Locating the pressure at which BaTiSO2 (P4/mmm) reaches a target mean nearest-neighbour distance

For BaTiSO2 (P4/mmm), we vary the pressure until the mean nearest-neighbour distance matches 2.2918 Å within 0.0020 Å. All runs use PBE+U in VASP. The available settings are limited to 0, 2.5, 5 and 7.5 GPa.

A first run at 0 GPa gives a value of 2.3204 Å. So far the result is too high. From physics, pressure usually brings the atoms closer together. This points to 2.5 GPa, and the run gives 2.3050 Å. The last two runs define a straight line that meets the target at about 4.6 GPa. We therefore calculate at 5 GPa, the nearest option, which gives 2.2908 Å. This value is within the tolerance, which ends the search.

The following table collects every run from this section, in the order of execution.

```
pressure (GPa),mean nearest-neighbour distance (Å)
0,2.3204
2.5,2.3050
5,2.2908
```